# Finding a desired Debye temperature among crystals that contain sulfur

The goal is a Debye temperature of 410.8 K, within 7.0 K. We test 12 crystals that contain sulfur one by one, using PBEsol in the unnamed code. The mean nearest-neighbour distance of the candidates, from earlier calculations, is listed below.

```
candidate    structure  mean nearest-neighbour distance (Å)
Sc2CuAgS4        I-42m                                2.349
Mg2Zn4Te3S3         Cm                                2.434
ThNaCuS3          Cmcm                                2.492
Al2Cu2SeS3          C2                                2.283
Ta4SeS3N4         I4mm                                2.278
Mg2InCuS4        I-42m                                2.356
NaAlS2           I-42d                                2.386
Cd3TeSeS          Imm2                                2.621
Zn3BeS4          P-43m                                2.198
ScAgS2            P3m1                                2.477
AlAgS2            P3m1                                2.397
YScAg2S4          Cmm2                                2.562
```

Among crystals that contain sulfur, those with a larger mean nearest-neighbour distance mostly have a lower Debye temperature, according to earlier results. The search uses this trend. The search begins with ScAgS2, which gives 271.6 K. Since the value is too low, we try Ta4SeS3N4. Its mean nearest-neighbour distance of 2.278 Å is smaller. The result is 373.5 K. Linear estimate: a mean nearest-neighbour distance of about 2.205 Å. Nearest remaining candidate: Zn3BeS4, at 2.198 Å. Result: 409.4 K. This crystal is the one sought, and the search stops.